**Crystals of space group R-3m that contain sulfur with a prescribed band gap**

Which of 11 crystals of space group R-3m that contain sulfur reaches a band gap of 2.68 eV, within 0.10 eV? Each candidate is calculated in turn with PBE0@PBE in GPAW 26.7.0. Structural relaxation had been carried out separately, with PBE. Already known for each candidate is the mean atomic mass, listed as follows.

```
candidate  mean atomic mass (u)
Rb2Al2SO3                    38
NaBiS2                       74
Sr2SO                        56
Cs2Al2SO3                    50
NaLuS2                       66
KLuS2                        70
Al2Tl2SO3                    68
CsLuS2                       93
AgBiS2                       95
K2Al2SO3                     27
Pb2SeS                      131
```

In crystals of space group R-3m that contain sulfur, as earlier results show, the band gap mostly falls as the mean atomic mass rises, being smaller where the mean atomic mass is higher, and the choice follows this. Starting with NaLuS2, the result is 4.09 eV. Since the result lies above the target, the next candidate should have a higher mean atomic mass. The choice is AgBiS2 (95 u), giving 1.74 eV. A linear estimate from the last two results places the target near a mean atomic mass of 83 u. The closest remaining candidate is NaBiS2 (74 u), which gives 2.72 eV. This crystal matches the target, and the search ends here.